# Search for the share of In replaced by Ga that sets the lattice parameter c of AlInP2 (P3m1)

We determine, with PBEsol calculations in the unnamed plane-wave code, the share of In replaced by Ga that brings the lattice parameter c of AlInP2 (P3m1) to 6.329 Å within 0.010 Å. Calculations are available only at 0, 33.3, 66.7 and 100 %.

We start at 0 %, which gives 6.585 Å. The value from the first run, at the end of the range, is too high. The search therefore continues on the one remaining side with 66.7 %, which yields 6.403 Å.

A straight line through the two latest runs meets the target at roughly 94 %. The next run is therefore at 100 %, the nearest available setting, giving 6.333 Å. The result lies within the tolerance, so the search stops here.